The question is which biaxial strain in the (0001) plane brings the volume per atom of Cd2AgAuBi2 (R3m) to 26.146 Å³, with a tolerance of 0.009 Å³. It is answered with SevenNet-l3i5 calculations in SevenNet 0.13.0. Results can be obtained for -1, -0.5, 0, +0.5 and +1 %, and for no setting in between or beyond.

The search begins at 0 %, which gives 26.187 Å³. The last result is too high. Given that stretching a crystal usually gives it more volume, the search moves to -1 %. This setting yields 26.096 Å³. From a straight line through the two latest points, the target lies at about -0.45 %. At -0.5 %, the nearest setting, the result is 26.142 Å³. This run is within the tolerance. No further settings are tried.